Task: find the biaxial strain in the (001) plane at which the in-plane stress of Si11Ge5 (Pm) reaches 0.997 GPa, within 0.200 GPa. Calculations with MACE-MPA-0 in MACE answer this. Calculations can be set up at -1, -0.5, +0.5 and +1 % and at no other settings.

At -1 %, the result is -1.928 GPa. More stretching needs more tensile stress. As the value is too low, +0.5 % is the next setting to try. It gives 0.900 GPa. That meets the target within the tolerance. The search stops here after two runs.